Using PBEsol in the unnamed code, runs at several settings of the share of Se replaced by S are made until the lattice parameter a of NbPSe (Immm) lies within 0.0040 Å of 5.8927 Å. Calculations are available only at 0, 25, 50, 75 and 100 %.

We start at 25 %, which gives 5.8849 Å. This lies below the target, and the direction is not yet known. The second run, at 0 %, gives 5.9058 Å. The search ends without a match. Settings 0 % and 25 % are neighbours and bracket 5.8927 Å, yet both results fall outside the tolerance. The nearest result is 5.8849 Å, from 25 %, and a straight line between the two gives the target at roughly 16 %.